**Screening crystals with the fcc structure by elastic constant C11**

Among 10 crystals with the fcc structure, the aim is to find one with an elastic constant C11 of 48 GPa, within 10 GPa, by calculating the elastic constant C11 with SevenNet-0 in SevenNet 0.13.0 for one candidate after another. The mean nearest-neighbour distance of each candidate is known from earlier calculations and is listed below.

| candidate | mean nearest-neighbour distance (Å) |
|---|---|
| Al | 2.855 |
| Cu | 2.554 |
| In | 3.395 |
| Ti | 2.909 |
| Ir | 2.742 |
| Pt | 2.814 |
| Pd | 2.797 |
| Zr | 3.214 |
| Ru | 2.702 |
| Mn | 2.481 |

Since earlier results for crystals with the fcc structure show a larger mean nearest-neighbour distance mostly going with a lower elastic constant C11, the candidates are chosen accordingly.

Calculated first, Mn gives 277 GPa.

Too high a result calls for a larger mean nearest-neighbour distance, and Zr, with 3.214 Å, gives 99 GPa.

With the result above the target, In is chosen for its larger mean nearest-neighbour distance of 3.395 Å. It gives 32 GPa.

The search ends here without a suitable crystal. Its guiding rule, applied to the results obtained so far, points to a mean nearest-neighbour distance between 3.214 Å and 3.395 Å, yet no remaining candidate lies in this interval. Closest was In, with 32 GPa.